### Tuning the volume per atom of Ge (I4/mmm) by biaxial strain in the plane normal to [001]

The question is which biaxial strain in the plane normal to [001] brings the volume per atom of Ge (I4/mmm) to 25.20 Å³, within 0.05 Å³. Each run uses PBE in the unnamed plane-wave code. The search is limited to runs at -4.77, -0.75, 0 and +0.82 %.

Starting at 0 % gives 25.31 Å³.

The current value is too high. As stretching a crystal usually gives it more volume, the search steps to -4.77 % and obtains 23.76 Å³.

One side of the target is at -4.77 %, the other at 0 %. The run at -0.75 %, between them, gives 25.04 Å³.

Neither -0.75 % nor 0 % gives a result within tolerance of the target, 25.20 Å³, although the target lies between their results. The nearer one is 0 % (25.31 Å³). By a straight line between the two, the target would be reached at about -0.31 %.

Every run described, listed in order:

| strain (%) | volume per atom (Å³) |
|---|---|
| 0 | 25.31 |
| -4.77 | 23.76 |
| -0.75 | 25.04 |